The biaxial strain in the (0001) plane is sought at which CrF3 (R-3c) has a density of 3.89 g/cm³, with a tolerance of 0.01 g/cm³. Calculations with PBEsol+U in SIESTA 5.4.2 decide the question. Only the settings 0, +1.2, +2.4 and +3.6 % can be computed.

The search begins at 0 %, where the value obtained is 3.96 g/cm³. Present result: too high. Relevant relation: stretching a crystal usually lowers its density. Next setting: +2.4 %. Result at +2.4 %: 3.83 g/cm³. The linear estimate based on the last two runs is +1.3 %. At +1.2 %, the nearest setting available, the result is 3.89 g/cm³. With this result the target of 3.89 g/cm³ is reached within the tolerance, and the search stops.

The following table lists each run described above, in the order performed.

| strain (%) | density (g/cm³) |
|---|---|
| 0 | 3.96 |
| 2.4 | 3.83 |
| 1.2 | 3.89 |